## Finding the strain along [1-100] under uniaxial stress at which SnS2 (CdI2 type) reaches a target volume per atom

Target: a volume per atom of 22.315 Å³ ± 0.010 Å³ for SnS2 (CdI2 type). Runs with PBE+D3(BJ) in GPAW 26.7.0 vary the strain along [1-100] under uniaxial stress until the target is met. Runs are possible only at -2.25, -1.5, -0.75 and 0 %.

We start at -2.25 % and get 22.206 Å³. The current result is too low. It is known that stretching a crystal usually gives it more volume. This points to -0.75 %, which gives 22.356 Å³.

The last two runs, joined by a straight line, point to about -1.16 %. The next run, at -1.5 %, the nearest available setting, gives 22.282 Å³. The target, 22.315 Å³, falls between two neighbouring settings, -1.5 % and -0.75 %. Neither result lies within the tolerance, so no setting fits. -1.5 % comes nearest with 22.282 Å³. By linear interpolation, the target corresponds to about -1.17 %.